The task was to find which of 10 crystals that contain hafnium has a maximum zone-centre phonon frequency without LO shift of 643.51 cm⁻¹, within 20.00 cm⁻¹. The maximum zone-centre phonon frequency without LO shift was calculated for one candidate at a time with PET-OMAD-S in UPET 0.3.1. Previously calculated bulk moduli of the candidates are listed below.

```
candidate              bulk modulus (GPa)
HfTlIrRu (F-43m)                      203
HfTaWC3 (I4mm)                        295
HfPd2PtGe2 (P2/m)                     153
HfTa2Nb2C5 (Imm2)                     279
Hf5Nb3N8 (P2/m)                       265
HfTa2SiC4 (P3m1)                      191
HfNb3CN3 (Pm-3m)                      279
ZrHfTiN3 (I4mm)                       249
HfPt (Cmcm)                           181
HfPdSn (half-Heusler)                 136
```

The choice was guided by earlier results for crystals that contain hafnium, among which a higher bulk modulus mostly went with a higher maximum zone-centre phonon frequency without LO shift. The first candidate was HfPt, with a maximum zone-centre phonon frequency without LO shift of 154.57 cm⁻¹. The value was below the target. HfTaWC3 followed, with a higher bulk modulus of 295 GPa, and yielded 686.29 cm⁻¹. Since the value exceeded the target, HfTa2Nb2C5 was chosen for its lower bulk modulus of 279 GPa. The result was 653.12 cm⁻¹. The result met the target of 643.51 cm⁻¹ within the tolerance, so this was the crystal being sought.